This search covers 12 crystals of three elements. The target is a maximum zone-centre phonon frequency without LO shift of 222.0 cm⁻¹, with a tolerance of 20.0 cm⁻¹, and I calculate the candidates singly with PBEsol in SIESTA. For each candidate, the volume per atom from earlier calculations is listed below.

| candidate | structure | volume per atom (Å³) |
|---|---|---|
| LiCuSb | P6_3mc | 17.487 |
| Na2AgI3 | P-3m1 | 31.011 |
| WMoN2 | P-3m1 | 9.933 |
| SrAgP | P6_3/mmc | 22.717 |
| GaInSb2 | C222 | 25.307 |
| BaPbP | P-6m2 | 31.242 |
| Al2SbP | P-4m2 | 24.889 |
| Li2InCd | Heusler | 17.783 |
| RbICl2 | R-3m | 32.061 |
| SrMgSi | P4/nmm | 25.370 |
| LiHgC12 | P6/mmm | 11.552 |
| BeGeP2 | I-42d | 17.367 |

Among crystals of three elements, earlier results show that a larger volume per atom mostly goes with a lower maximum zone-centre phonon frequency without LO shift. I let this guide which candidate to try. Starting with Al2SbP, I get 389.4 cm⁻¹ for the maximum zone-centre phonon frequency without LO shift. Above target, so the next candidate is Na2AgI3, with a larger volume per atom of 31.011 Å³. It gives 181.3 cm⁻¹. The value is below the target. I therefore chose SrMgSi, with its smaller volume per atom of 25.370 Å³, and got 304.2 cm⁻¹. None of my three runs produced the crystal I was after. The results and the search rule place its volume per atom between 25.370 Å³ and 31.011 Å³, and no untried candidate on my list has a value there. The closest was Na2AgI3, with 181.3 cm⁻¹.